Worked example: the pressure at which Si6Ge5C (P3m1) reaches a given mean nearest-neighbour distance

Worked exercise: using GFN1-xTB in tblite 0.8.0, determine the pressure for which the mean nearest-neighbour distance of Si6Ge5C (P3m1) equals 2.302 Å to within 0.002 Å. We are restricted to the settings 0, 2, 4 and 6 GPa, since runs are possible at these and at no others.

A first calculation at 0 GPa yields 2.326 Å. Our value is too high at this stage. Since pressure usually brings the atoms closer together, the next setting to try is 2 GPa, and it gives 2.313 Å. Drawing a straight line through the two most recent results, we expect the target near 3.7 GPa. We therefore run at 4 GPa, the closest setting to hand, and obtain 2.301 Å. We are within the tolerance, so the search is complete.

The runs described above are listed in the table below, in the order in which they were carried out.

```
pressure (GPa)  mean nearest-neighbour distance (Å)
0                                             2.326
2                                             2.313
4                                             2.301
```